**Finding the pressure that gives HfCo2Si2 (I4/mmm) a chosen volume per atom**

At which pressure does the volume per atom of HfCo2Si2 (I4/mmm) reach 12.99 Å³, within 0.05 Å³? Calculations with PBE in VASP answer this. Calculations are available only at the following settings: 0, 4, 8, 12 and 16 GPa.

Starting at 12 GPa, we find 12.62 Å³. It helps here to recall that pressure lowers the volume per atom. The value obtained so far is too low, so the next run uses 8 GPa, on the side this indicates, and yields 12.84 Å³. A straight line through the last two points meets the target at about 5.3 GPa. The nearest available setting, 4 GPa, yields 13.08 Å³. Neither 4 GPa nor 8 GPa gives a result within the tolerance, although the target of 12.99 Å³ lies between them and they are neighbours among the available settings. Of the two, 4 GPa is closer, at 13.08 Å³. Drawing a straight line between the two results, one reaches the target at about 5.5 GPa.